Among 10 films that contain indium, we look for a band gap of 1.37 eV, within 0.05 eV. Calculations with PBEsol in VASP test the candidates one after another. Below is the mean nearest-neighbour distance of each candidate, taken from earlier calculations.

```
candidate           crystal structure    film  mean nearest-neighbour distance (Å)
InPtSn(010)                      Pmmn   6.8 Å                               2.7215
GaInO3(10-10)                P6_3/mmc   5.8 Å                               1.9574
GaIn4Sb3As2(11-20)                R3m   4.4 Å                               2.6400
InAgS2(11-20)                    P3m1   6.1 Å                               2.4246
InN(001)                    rock salt   7.0 Å                               2.3066
In2Ge(110)               antifluorite   4.8 Å                               2.9110
MgZrInRu(110)                    P4mm  11.6 Å                               2.7434
Sc3InN4(010)                     C2/m   6.4 Å                               2.0811
MgGaInO4(11-20)                   R3m   6.7 Å                               1.9490
GaIn2(001)                     I4/mmm  12.6 Å                               3.0826
```

The choice is guided by earlier results. In films that contain indium, a larger mean nearest-neighbour distance mostly comes with a smaller band gap.

The search begins with InPtSn(010). It gives 0.00 eV. Below target, so the search turns to a smaller mean nearest-neighbour distance. GaInO3(10-10) has 1.9574 Å and gives 1.34 eV. The result matches 1.37 eV within the tolerance. The search among the crystals stops here.